**Setting the biaxial strain in its plane so that MoSeS (single layer) has the required maximum zone-centre phonon frequency without LO shift**

Find the biaxial strain in its plane that brings the maximum zone-centre phonon frequency without LO shift of MoSeS (single layer) to 438.8 cm⁻¹ within 0.7 cm⁻¹. Calculations use PBEsol in Quantum ESPRESSO 7.5. Calculations can only be run at the following settings: 0, +1, +2 and +3 %.

Starting at 0 %, the calculation gives 442.7 cm⁻¹. The first run, at the outermost setting, gave a value that is too high. With that, the search can only move in one direction. Next comes +2 %, with a result of 434.0 cm⁻¹.

Linearly, the target would lie at about +0.9 %. The closest setting available is +1 %. It gives 438.5 cm⁻¹. The result agrees with the target of 438.8 cm⁻¹ within the tolerance, so no further runs are needed.

The runs described above are collected in the following table, in the order they were performed.

```
strain (%)  max. phonon at Γ, no LO shift (cm⁻¹)
0                                          442.7
2                                          434.0
1                                          438.5
```